For La2ZnO4 (I4/mmm), the shear strain between [110] and [001] is to be found at which the minimum direct gap equals 2.913 eV within 0.004 eV. Runs are made with PBE in CP2K. All crystal structures had first been relaxed with PBEsol before the values were calculated. Runs are limited to the following settings: 0, +1.12, +2.25 and +3.38 %.

The first run, at 0 %, gives 2.905 eV. The first run was made at an extreme of the available settings, and the value obtained was too low. Only the settings on one side therefore remain, and +2.25 % is taken next. It gives 2.954 eV.

The results at 0 % and +2.25 % bracket the target. The next run, at +1.12 %, yields 2.923 eV. The search ends without a suitable setting. The neighbouring settings 0 % and +1.12 % give results on either side of the target, 2.913 eV, and both lie outside the tolerance. The nearest result, 2.905 eV, belongs to 0 %. Linear interpolation places the target at about +0.5 %.